Looking through crystals that contain selenium for a given longitudinal speed of sound

Among 9 crystals that contain selenium, which one reaches a longitudinal speed of sound of 4.32 km/s, to within 0.05 km/s? Candidates are calculated one by one with MACE-MPA-0 in MACE 0.3.16.

The mean atomic mass of each candidate is already known and is listed below.

```
candidate,mean atomic mass (u)
Ge2Sn4Se3S3 (P2/m),79.4
Ga3CuAs2Se2 (P-4m2),72.6
PdSe2 (Pa-3),88.1
MgPbTeSe (R3m),109.5
Cu2HgSiTe3Se (Cm),102.2
MgHgTeSe (P3m1),107.9
MgTiSe3 (Cm),61.8
FeSeS (Pmn2_1),55.6
Al3GaSe6 (R3),62.4
```

For crystals that contain selenium, those whose mean atomic mass is higher have mostly had a longitudinal speed of sound that is lower, according to earlier results. That guides which candidate comes next. Ge2Sn4Se3S3 is calculated first and gives 4.03 km/s. The value falls short, so I move to Ga3CuAs2Se2, where the mean atomic mass is lower (72.6 u). It gives 4.35 km/s. The search is complete after two runs, since this crystal is the one that was looked for.